I look for an effective electron mass of 0.77 mₑ, within 0.03 mₑ, among 14 crystals that contain sulfur. Each candidate is calculated separately with PBE+D3(BJ) in GPAW 26.7.0.

Each candidate's minimum direct gap, taken from earlier calculations, is shown below.

\begin{tabular}{lr}
\hline
candidate & minimum direct gap (eV) \\
\hline
Li2Be2CS (P4mm) & 2.13 \\
Sn3Se5S (P3m1) & 0.81 \\
Ta2Re2Se3S5 (Pm) & 1.24 \\
Ga6In6TeSe9S2 (P31m) & 0.57 \\
Ga8Te2Se5S (P3m1) & 0.39 \\
Zn2TeS (P3m1) & 0.32 \\
HfPtSe3S (Cm) & 0.96 \\
Mo4TeSeS6 (Pm) & 1.09 \\
HfSn2Se2S4 (Cm) & 0.92 \\
Ga6In2Se5S3 (P3m1) & 0.78 \\
GaS (R-3m) & 1.43 \\
Li3SI (R3) & 3.50 \\
Ga5InSe4S2 (Cm) & 0.90 \\
Hf2SnS6 (P-3m1) & 1.63 \\
\hline
\end{tabular}

Earlier results for crystals that contain sulfur show that those with a larger minimum direct gap mostly have a larger effective electron mass. I use this to choose candidates. Starting with Hf2SnS6: 0.50 mₑ. Too low a result was obtained, and the next candidate, Li2Be2CS, was picked for its larger minimum direct gap of 2.13 eV. Its result is 0.77 mₑ. This is the crystal I was looking for.